Dependence of the density of WAs2 (C2/m) on the strain along [100] under uniaxial stress and choice of a working point

We look for the strain along [100] under uniaxial stress that brings the density of WAs2 (C2/m) to 10.57 g/cm³ within 0.01 g/cm³, calculating with PBE in VASP. Calculations are available only at the following settings: -1.5, 0, +1.5 and +3 %.

A first calculation at 0 % returns 10.65 g/cm³. The value so far is too high. Since stretching a crystal usually lowers its density, the next run moves to +3 %, which gives 10.47 g/cm³. From the last two results a linear estimate of +1.3 % follows. The nearest available setting to this is +1.5 %, which gives 10.56 g/cm³. The result lies close enough to the target of 10.57 g/cm³, and the search stops after three runs.